### Finding the pressure that gives SiC (zinc blende) the wanted maximum zone-centre phonon frequency without LO shift

The maximum zone-centre phonon frequency without LO shift of SiC (zinc blende) depends on the pressure. Target: 794 cm⁻¹, tolerance 2 cm⁻¹. Each run is a PBE calculation in VASP. Results can be obtained only for 0, 2.5, 5, 7.5 and 10 GPa.

Start at 0 GPa. Result: 775 cm⁻¹.

Too low on the first run, which used an end setting. The remaining settings all lie on one side. Next: 5 GPa. Result: 795 cm⁻¹.

This is within the tolerance. The search ends after two runs.

An exact 794 cm⁻¹ would fall near 4.75 GPa, interpolated between runs.